Among 10 crystals of space group I4/mcm, we want one whose density comes to 4.53 g/cm³, within 0.10 g/cm³. The calculations use r2SCAN in GPAW, one candidate at a time.

Here is the mean atomic mass of each candidate, which is already known:

| candidate | mean atomic mass (u) |
|---|---|
| InTlTe2 | 143.6 |
| Ta5Si3 | 123.6 |
| InTlS2 | 95.8 |
| NaInTe2 | 98.3 |
| InSe | 96.9 |
| MnSi2 | 37.0 |
| InTlSe2 | 119.3 |
| KN3 | 20.3 |
| NaGaTe2 | 87.0 |
| Ti5SiB2 | 36.1 |

To choose well, we use what earlier results show for crystals of space group I4/mcm, namely that a higher mean atomic mass mostly comes with a higher density.

The first candidate is KN3, which gives 1.21 g/cm³. That is too low, so next we try a crystal with a higher mean atomic mass: InTlS2, whose mean atomic mass is 95.8 u. It gives 6.13 g/cm³. The value is above the target. We move to a lower mean atomic mass and pick NaGaTe2, with 87.0 u, which gives 4.98 g/cm³. Too high. So we look for a lower mean atomic mass and choose MnSi2, at 37.0 u. Its result is 4.99 g/cm³. MnSi2 moved us away from the target, which the rule of thumb did not predict. This shows that the mean atomic mass is only part of the story. We continue the search. Since the result is too high, the next candidate should have a lower mean atomic mass. We take Ti5SiB2 (36.1 u) and get 4.48 g/cm³. This crystal meets the target of 4.53 g/cm³, so no more candidates need to be checked. In total the search took five runs.